Which of 14 crystals that contain nickel has an elastic constant C11 of 276.0 GPa, to within 9.0 GPa, is determined by calculating one candidate after another with PET-OMat-S in UPET 0.3.1. The volume per atom of each candidate, known from earlier calculations, is listed in the following table.

| candidate | structure | volume per atom (Å³) |
|---|---|---|
| AlGaNi2 | Heusler | 12.145 |
| AlGaNi2Cu2Ru2 | P4mm | 12.508 |
| Fe2Co3Ni3 | P4mm | 11.002 |
| LaNi3Sn2 | P6/mmm | 18.699 |
| CoNiSi | half-Heusler | 12.827 |
| Ni2HgSe3 | P-3m1 | 19.810 |
| NiAuSnBi | P3m1 | 21.634 |
| Ni3AgN | Pm-3m | 11.145 |
| Ta6AlNi | Pm-3 | 17.008 |
| TaNi6Si4 | P-6m2 | 11.989 |
| NiPd2IrGe2 | P-6m2 | 14.491 |
| CoNiRu | I4mm | 11.778 |
| Mn2Ni3Pd3 | P4mm | 13.222 |
| NiPd5 | P-3m1 | 14.653 |

The choice of the next candidate was guided by earlier results for crystals that contain nickel, according to which the elastic constant C11 mostly falls as the volume per atom rises. A first calculation is performed for CoNiRu and yields an elastic constant C11 of 356.4 GPa. Since the value is too high, the search moves to a larger volume per atom. For NiPd5, with 14.653 Å³, 240.5 GPa is obtained. From a linear estimate, a volume per atom of about 13.772 Å³ is expected to give the target. The calculation is therefore performed for Mn2Ni3Pd3 (13.222 Å³), the closest remaining candidate, giving 209.0 GPa. For Mn2Ni3Pd3, the deviation from the target increased rather than decreased, indicating that the volume per atom does not fully account for the result. The search proceeds nonetheless. As the value falls short of the target, a candidate with a smaller volume per atom is chosen, namely TaNi6Si4 (11.989 Å³), which yields 273.2 GPa. As this value lies within the tolerance of the target, the search among the crystals was concluded with this candidate.